Our question concerns CaSe (rock salt): for which pressure is its band gap equal to 1.73 eV, within a tolerance of 0.01 eV? We answer it by calculation, using Elk with WC+SOC. The geometry of each crystal was fixed in advance by a relaxation with PBEsol. The calculations can be carried out only at the following settings: 0, 1.5, 3 and 6 GPa.

The first run, at 6 GPa, gives 1.45 eV.
With the first run at an end of the range and its result too low, the remaining candidates lie on one side. 1.5 GPa is run next and gives 1.66 eV.
A linear estimate from the last two runs places the target near 0.0 GPa. The closest setting we can use is 0 GPa, and there the result is 1.73 eV.
This lies within the tolerance, and we stop the search at this point.